Finding the right shear strain between [001] and [110] for a chosen mean nearest-neighbour distance in TiH2 (I4/mmm)

Calculations with r2SCAN, run in the unnamed code, are used here to find the shear strain between [001] and [110] that brings the mean nearest-neighbour distance of TiH2 (I4/mmm) to 1.9029 Å within 0.0004 Å. The search is confined to 0, +1.12, +2.25 and +3.38 %, as these are the only settings at which runs can be made.

The search opens at 0 %, with a result of 1.9079 Å. With the first run at a limit of the range and its value too high, the remaining candidates all lie on one side. Trying +1.12 % next gives 1.9052 Å. Drawing a straight line through the last two results points to roughly +2.1 %. The closest setting on offer, +2.25 %, yields 1.9026 Å. That meets the target within the tolerance, so no further runs are needed.